## Screening crystals of four elements by elastic constant C11

Using PET-OMat-S in UPET, we calculate the elastic constant C11 of 14 crystals of four elements one after another until one reaches 359 GPa within 20 GPa.

Earlier calculations report the volume per atom of all candidates, and the table below summarises these values.

```
candidate   structure  volume per atom (Å³)
TaAlSiC           R3m                 13.41
W3MoSi4Ge4       I4mm                 14.51
Mg2Cd4SeS5       P3m1                 25.75
TaWCN          P4/mmm                 10.74
ZnPbSeS           R3m                 26.65
Cs2NaYF6        Fm-3m                 19.41
Rb2CuPbBr6      Fm-3m                 33.97
CoNiRu2Si8       P4mm                 14.14
Ta2Mo4CN5        P3m1                 10.44
Ti4AlCdC2       P-6m2                 14.59
Sr2VPtO6       P4/mmm                 12.57
CaAlSbS           R3m                 30.99
MnCo2RuSi2      P-3m1                 11.73
LiGa2CuTe4      I-42m                 29.13
```

Earlier results for crystals of four elements show that those with a larger volume per atom mostly have a lower elastic constant C11, and this trend guides the choice among the candidates. The search begins with TaAlSiC, which yields 283 GPa. The value falls short of the target, and we choose Ta2Mo4CN5, whose volume per atom is smaller at 10.44 Å³. It gives 508 GPa. A linear estimate from the last two points suggests a volume per atom near 12.41 Å³. The closest remaining candidate is Sr2VPtO6, at 12.57 Å³, giving 262 GPa. The straight line through the last two results meets the target at a volume per atom of about 11.73 Å³, so MnCo2RuSi2, with 11.73 Å³, comes next. It gives 362 GPa. This crystal meets the requirement, and no further candidates need checking.